# Biaxial strain in the (0001) plane and the density of Zr2NbO6 (P-3m1)

For Zr2NbO6 (P-3m1), the biaxial strain in the (0001) plane is sought at which the density equals 6.469 g/cm³, with a tolerance of 0.008 g/cm³. The values are obtained from calculations with PBEsol in Quantum ESPRESSO. The set of permitted settings comprises 0, +1.2, +2.4 and +3.6 % and nothing beyond these.

The first run, at +3.6 %, gives 6.317 g/cm³.

It is known that stretching a crystal usually lowers its density. As the value at this stage is too low, the search proceeds to +2.4 %, which gives 6.369 g/cm³.

According to a linear estimate from the last two runs, the target lies at about +0.1 %. The calculation is carried out at 0 %, the nearest available setting, and produces 6.470 g/cm³.

With this result the target of 6.469 g/cm³ is met within the tolerance, and the search is complete.